# Search for a specified ionisation energy among films that contain chlorine

The task is to identify which of 10 films that contain chlorine has an ionisation energy of 5.12 eV, within 0.08 eV. The ionisation energy is calculated for one candidate at a time with PBEsol in VASP.

The table below lists the band gap of each candidate, as known from earlier calculations.

```
candidate,crystal structure,film,band gap (eV)
Ba2BrCl3(001),–,"9 Å, Br at the surface",5.079
KClO3(010),P2_1/m,5.6 Å,5.573
Cs2SnCl6(110),Fm-3m,3.7 Å,3.143
Cd4BiPCl2(11-20),–,"9 Å, Bi at the surface",0.669
KCl(001),rock salt,12.4 Å,5.008
Li2Ag2BrCl3(11-20),R3m,3.8 Å,3.047
CdBiS2Cl(001),Pnma,12.5 Å,0.992
LiInAsCl(11-20),R3m,8.4 Å,1.578
BaLa2Cl8(100),C2/m,4.2 Å,3.874
Na2MgCl4(100),Pbam,10.3 Å,3.929
```

Earlier results for films that contain chlorine show that those with a larger band gap mostly have a higher ionisation energy. This guides the choice of the next candidate.

A first calculation, for Cd4BiPCl2(11-20), gives 4.75 eV. To raise the result, the next crystal has a larger band gap: LiInAsCl(11-20), at 1.578 eV. Its calculation gives 5.21 eV. Drawing a straight line through the two most recent results gives a band gap of roughly 1.400 eV. Among those left, CdBiS2Cl(001) (0.992 eV) is nearest and yields 5.11 eV. This is the crystal that was sought, and the search ends.